This search seeks the biaxial strain in the (0001) plane at which the mean nearest-neighbour distance of SiGe3 (P3m1) equals 2.4038 Å within 0.0020 Å, computed with LDA in CP2K 2026.2. The accessible settings are restricted to -1.5, 0, +1.5 and +3 %.

Starting at 0 % gives 2.3896 Å.
Because stretching a crystal usually moves its atoms apart, a value that is too low points to +1.5 %. It gives 2.4038 Å.
This meets the target of 2.4038 Å within tolerance, ending the search after two runs.